Finding the biaxial strain in the plane normal to [001] that gives V2AlC (P6_3/mmc) a target shortest interatomic distance

Our aim is a shortest interatomic distance of 2.025 Å for V2AlC (P6_3/mmc), within 0.002 Å. The setting to vary is the biaxial strain in the plane normal to [001], and each run is an r2SCAN calculation in the unnamed code. Runs can be done at -2.15, 0, +1.41 and +2.09 %, but not at any setting in between or beyond.

We start at 0 % and get 2.009 Å. So far the value is too low. Since stretching a crystal usually moves its atoms apart, the next setting to try is +2.09 %, which gives 2.024 Å. That falls close enough to 2.025 Å, and the search is done.